### Searching among crystals that contain sodium for a target effective hole mass

The question in this section is which of 11 crystals that contain sodium has an effective hole mass of 2.2 mₑ, to within 0.1 mₑ. The effective hole mass was calculated one candidate at a time with PBEsol in VASP. Values of the band gap from earlier calculations are available for all the candidates and are listed in the table.

```
candidate    structure  band gap (eV)
NaAgCl2           Amm2          1.539
NaAlS2        I4_1/amd          2.076
Na2HCl          P4/mmm          3.225
NaInCd2Se4       I-42m          0.897
NaAl2AgTe4         I-4          1.441
NaAg3I4          P-43m          1.688
KNa2Ti2AgO6         C2          1.847
Na2InH4IO4      P4/nmm          3.116
NaBBr4            Cmcm          4.189
NaBO2           P2_1/c          4.248
Na2AlGaO4        P-3m1          1.348
```

The choice of candidates was guided by earlier results for crystals that contain sodium, in which a larger band gap is mostly accompanied by a larger effective hole mass. First, NaAgCl2 was calculated, and the result is 1.5 mₑ. As this is too low, a crystal with a larger band gap was needed, and NaAlS2, at 2.076 eV, gives 0.5 mₑ. Contrary to the rule of thumb, NaAlS2 is further from the target, so other factors besides the band gap must play a part. The search continues. Since the result is too low, I moved to NaBO2, whose band gap is larger at 4.248 eV, and this gives 2.9 mₑ. The last two results give a linear estimate of about 3.615 eV for the band gap. Among those left, Na2HCl comes nearest at 3.225 eV, and its result is 1.2 mₑ. A linear estimate based on the last two results suggests a band gap of about 3.827 eV. Of the remaining crystals, NaBBr4 (4.189 eV) lies nearest to this, and its result is 2.2 mₑ. This is close enough to 2.2 mₑ to meet the tolerance, so this crystal is the one that was wanted.